Target: a density of 4.32 g/cm³ for GaAs (zinc blende), within 0.07 g/cm³. The setting varied is share of Ga replaced by Al, and each run is carried out with PBE in GPAW. Calculations can be carried out only at 0, 25, 50, 75 and 100 %, so any answer is restricted to these settings.

The search begins with a run at 25 %. The result is 4.66 g/cm³.

Too high. A single run cannot indicate the direction of change, so we try 0 % next, which gives 5.01 g/cm³.

Drawing a straight line through the two most recent points suggests about 49 %. The closest setting that can be used is 50 %, yielding 4.30 g/cm³.

As this falls within the tolerance, the search is complete after three runs.